### The density of crystals of space group R-3m and the search for a target value

Which of 10 crystals of space group R-3m has a density of 7.30 g/cm³, within 0.20 g/cm³? We calculated the density with MACE-MPA-0 in MACE 0.3.16, one candidate at a time.

The table gives the mean atomic mass, known beforehand for all candidates.

| candidate | mean atomic mass (u) |
|---|---|
| Nb2FePt3 | 137.8 |
| ZrHfSe4 | 97.6 |
| Hf2Al3Ir | 105.0 |
| CsLi6BiO6 | 34.3 |
| Mg4CdTe4Se | 79.9 |
| Y4AlN5 | 45.3 |
| GePb4 | 180.3 |
| GaCuSe2 | 72.8 |
| Co3Pd | 70.8 |
| Li4ICl3 | 32.6 |

Earlier results for crystals of space group R-3m show that those with a higher mean atomic mass mostly have a higher density. We used this to guide the choice. Li4ICl3 was calculated first. It gives 2.74 g/cm³. The result falls short of the target. ZrHfSe4, with its higher mean atomic mass of 97.6 u, gives 7.37 g/cm³. The result is within the tolerance, so the search ends with this crystal after two runs.